Task: find which of 12 crystals of space group P3m1 has a maximum zone-centre phonon frequency without LO shift of 402.52 cm⁻¹, within 20.00 cm⁻¹. The maximum zone-centre phonon frequency without LO shift is calculated for one candidate at a time, with PBEsol in the unnamed code. From earlier calculations, the bulk modulus of every candidate is known. It is listed below.

| candidate | bulk modulus (GPa) |
|---|---|
| ZrNbSi | 128.34 |
| GaBP2 | 110.19 |
| NiCuSn | 110.84 |
| WMoSi2C4 | 235.64 |
| Ta2NbVC2 | 250.48 |
| ZrWC | 230.93 |
| Nb2WCN2 | 353.47 |
| Al2CuAu | 117.88 |
| TaWMoN3 | 376.65 |
| ZnHgS2 | 66.67 |
| Ag2RhIr | 196.30 |
| Ag2AuSb | 100.92 |

Guide for the choice: among crystals of space group P3m1, a higher bulk modulus has mostly come with a higher maximum zone-centre phonon frequency without LO shift in earlier results.

We start with TaWMoN3. Result: 533.00 cm⁻¹. Too high. Next is a crystal with a lower bulk modulus: Nb2WCN2, at 353.47 GPa. It gives 710.90 cm⁻¹. Nb2WCN2 went the wrong way. So the bulk modulus is not all that counts. We go on. Since the value is too high, the next candidate should have a lower bulk modulus. For ZrWC (230.93 GPa), the result is 630.53 cm⁻¹. The result is above target. We move to a lower bulk modulus and pick ZrNbSi (128.34 GPa). Result: 404.78 cm⁻¹. This is the crystal that was looked for. The search ends after four runs.